## The biaxial strain in the (0001) plane at which Li2TaOsO6 (R3) reaches a given maximum atomic spin moment

The task is to find the biaxial strain in the (0001) plane at which Li2TaOsO6 (R3) has a maximum atomic spin moment of 1.012 μB, within 0.001 μB. The runs use LDA in SIESTA. The atomic positions and cells were relaxed with PBE before this step. Runs can be made only at -2.4, -1.2, 0, +1.2 and +2.4 %. Settings in between cannot be run.

At −1.2 %, the first run gives 1.010 μB.

Too low. A single run cannot tell which way to go. The next run is at −2.4 %: 1.013 μB.

The result is close enough to the target 1.012 μB. No further run is needed.

The runs, interpolated, place exactly 1.012 μB near −2.00 %.